Mo4Te2Se3S3 (P3m1): finding the biaxial strain in the (0001) plane that gives the wanted volume per atom

We calculate the volume per atom of Mo4Te2Se3S3 (P3m1) with PBE+D3(BJ) in VASP at several values of the biaxial strain in the (0001) plane, and stop when it reaches 19.874 Å³ within 0.050 Å³. At present the workflow accepts just the settings 0, +0.8, +1.6 and +2.4 %.

The first run, at 0 %, gives 19.770 Å³. The result so far is too low. Since stretching a crystal usually gives it more volume, the search moves to +0.8 %, which gives 20.025 Å³. The results for the neighbouring settings 0 % and +0.8 % straddle 19.874 Å³, and neither is close enough. The search settles on 0 %, the closer of the two, with 19.770 Å³. A linear fit between them reaches the target at about +0.33 %.